**Finding the biaxial strain in its plane at which Ga2In2TeSe3 (single layer) reaches a set film height**

This search finds the biaxial strain in its plane that gives Ga2In2TeSe3 (single layer) a film height of 5.20 Å, within 0.01 Å. Each run is a PBEsol calculation in Quantum ESPRESSO. Calculations are available only at 0, +0.75, +1.5 and +3 %.

At 0 %, the first run yields 5.31 Å. An extreme setting was tried first and returned a value above the target. The search continues on the one side left, with +1.5 %, which gives 5.25 Å. By a linear estimate the target lies at about +2.75 %. The run at +3 %, the nearest setting, gives 5.20 Å. This matches the target within the tolerance. The search ends here, after three runs.

Each run mentioned above appears in the table below, earliest first.

```
strain (%)  height (Å)
0                 5.31
1.5               5.25
3                 5.20
```